The goal is a mean nearest-neighbour distance of 2.406 Å for Si3Ge5 (Cm), within 0.001 Å. We look for the biaxial strain in the (001) plane that gives it. The runs use LDA in VASP. There are runs at 0, +1, +2 and +3 %. Those are the only settings we can use.

The first run is at 0 %. It gives 2.383 Å. Right now we are too low. From physics, stretching a crystal usually moves its atoms apart. So the next run should use +1 %. That run gives 2.392 Å. Use the last two points for a linear estimate. That gives about +2.6 %. The available setting nearest to it is +3 %, with 2.406 Å. That is close enough to the target. The search took three runs.